The question is at which thickness of a film with (111) faces the band gap of BaCl2 (fluorite) reaches 5.026 eV, within 0.020 eV. I answered it with PBE calculations in GPAW 26.7.0. The only settings I can do runs at are 4.3, 8.5, 12.8 and 17.1 Å.

First I tried 17.1 Å. That gives 5.324 eV. With the first run placed at one end of the range of settings and its result too high, all remaining candidates lie on a single side. Among them, 8.5 Å comes next, and it gives 5.296 eV. That step went the right way but not far enough, so I went further, to 4.3 Å. It gives 5.012 eV. This is close enough to 5.026 eV, so no further runs were needed.